The volume per atom of Si (Ia-3) depends on the biaxial strain in the (001) plane. Target: 19.4 Å³, tolerance 0.1 Å³. Each run is a PBE calculation in VASP. We can run at -1.5, 0, +1.5 and +3 % and at no other setting.

We begin at 0 % and get 18.5 Å³. It is known that stretching a crystal usually gives it more volume. The value is too low, so +3 % is the next setting. It gives 19.3 Å³. That meets the target of 19.4 Å³ within the tolerance. No further runs are needed.